Here we have 11 crystals that contain fluorine. We want one whose band gap is 6.06 eV, give or take 0.20 eV. The runs use HSE06 in the unnamed plane-wave code, one candidate at a time. The mean atomic mass is already known for every candidate. The table lists it.

```
candidate         structure  mean atomic mass (u)
ZnF2                 rutile                 34.46
PbF2               fluorite                 81.73
LiF             zinc blende                 12.97
TlCdF3     cubic perovskite                 74.76
KZnF3      cubic perovskite                 32.29
NaF               rock salt                 20.99
AgF               CsCl type                 63.43
KMgF3      cubic perovskite                 24.08
Li2BrF               P4/mmm                 28.20
RbZnF3     cubic perovskite                 41.57
CsCdF3     cubic perovskite                 60.46
```

For crystals that contain fluorine, earlier results link mean atomic mass and band gap. Where the mean atomic mass is higher, the band gap is mostly smaller. This helps us pick candidates.

1. First we calculate AgF. Its band gap is 1.39 eV.
2. This lies below the target. So we move to a lower mean atomic mass. NaF has 20.99 u and gives 8.45 eV.
3. The straight line through the last two results reaches the target at a mean atomic mass of about 35.36 u, and ZnF2 (34.46 u) is closest among those left. It gives 6.14 eV.

It is within the tolerance, so the search ends with this crystal.